Using LDA in FLEUR MaX-R8.1, we look for a crystal with a net spin moment per atom of 0.62 μB, within 0.04 μB, among 9 crystals of space group R3m. The candidates are calculated one by one. The atomic positions and cell shapes were relaxed with PBEsol first.

The table below lists the density of states near the Fermi level for each candidate, taken from earlier calculations.

| candidate | DOS within 0.2 eV of the Fermi level (states/eV per atom) |
|---|---|
| Mn2NiCuSb2 | 0.475 |
| CdCoTe2 | 0.914 |
| MnHgSeS | 0.531 |
| CrAgTe2 | 0.210 |
| TiCrCN | 0.738 |
| CdCoS2 | 0.696 |
| HfCrCN | 0.750 |
| CdCoSe2 | 0.791 |
| Mn2NiAuSb2 | 0.380 |

Earlier results for crystals of space group R3m show that those with a higher density of states near the Fermi level mostly have a smaller net spin moment per atom. We use this to guide the choice.

Starting with TiCrCN, we get a net spin moment per atom of 0.13 μB.

Since we are below the target, we move to a lower density of states near the Fermi level and try Mn2NiCuSb2, with a density of states near the Fermi level of 0.475 states/eV per atom. This gives 1.38 μB.

A linear estimate gives a density of states near the Fermi level of about 0.635 states/eV per atom for the target. The nearest remaining candidate is CdCoS2 (0.696 states/eV per atom), which gives 0.38 μB.

Too low. Next is MnHgSeS, whose density of states near the Fermi level is lower, at 0.531 states/eV per atom. Its result is 0.61 μB.

We are within the tolerance now, so the search stops here with this crystal after four runs.